# GaB5PN5 (P3m1): determination of the biaxial strain in the (0001) plane that yields a specified volume per atom

The target is a volume per atom of 7.427 Å³ ± 0.030 Å³ for GaB5PN5 (P3m1). The biaxial strain in the (0001) plane is varied, and each setting is evaluated with PET-OMat-S in UPET. Runs can be carried out at -2.4, -1.2, 0, +1.2 and +2.4 % and at no other settings.

At +2.4 %, the first calculation yielded 8.043 Å³.

Because stretching a crystal usually gives it more volume, a result that is too high indicates on which side the next setting lies. +1.2 % was therefore run, giving 7.885 Å³.

From a straight line through the last two points, the target is expected at approximately -2.3 %, so the nearest available setting, -2.4 %, was used next, giving 7.422 Å³.

This lies within the tolerance, and the search was completed.

The runs are summarised below in chronological order.

| strain (%) | volume per atom (Å³) |
|---|---|
| 2.4 | 8.043 |
| 1.2 | 7.885 |
| -2.4 | 7.422 |